Screening gallium vacancies for a target defect formation energy

We sought, among 10 gallium vacancies, a crystal with a defect formation energy of 2.73 eV to within 0.20 eV. Candidates were calculated one after another with PET-OMat-S using UPET 0.3.1. Earlier calculations provide the outward shift of the neighbours for all candidates, as summarised below.

| candidate | crystal structure | defect | mean outward shift of neighbours (Å) |
|---|---|---|---|
| GaMo2C | P6_3/mmc | Ga vacancy, cell of 31 atoms | 0.00 |
| Ga3InP4 | R3m | Ga vacancy (site 3 of 3), cell of 31 atoms | -0.07 |
| GaGeTe | – | Ga vacancy, sheet, cell of 23 atoms | -0.21 |
| Al2GaInN4 | I-4 | Ga vacancy, cell of 39 atoms | 0.27 |
| AlGa5Sb2As4 | Cm | Ga vacancy (site 4 of 5), cell of 23 atoms | -0.13 |
| Ga6Sb3As2P | Pm | Ga vacancy (site 2 of 6), cell of 23 atoms | -0.28 |
| GaInN2 | P3m1 | Ga vacancy (site 1 of 2), +1.5% biaxial strain in the (0001) plane, cell of 31 atoms | 0.26 |
| SrGa2Au2 | P4/nmm | Ga vacancy (5-fold site), cell of 29 atoms | -0.15 |
| GaInAsP | I2_12_12_1 | Ga vacancy, cell of 31 atoms | -0.22 |
| Ga3AlN4 | P3m1 | Ga vacancy (site 2 of 3), cell of 31 atoms | 0.18 |

Earlier results for gallium vacancies show that those with a larger outward shift of the neighbours mostly have a higher defect formation energy. This trend was used to guide the choice among the candidates.

For the Ga vacancy in GaGeTe, the first candidate, the calculation yields 1.86 eV. The value lies below the target. The next candidate, the Ga vacancy in AlGa5Sb2As4, has a larger outward shift of the neighbours of -0.13 Å and gives 2.80 eV. This crystal thus satisfies the target of 2.73 eV within the tolerance and is the one sought.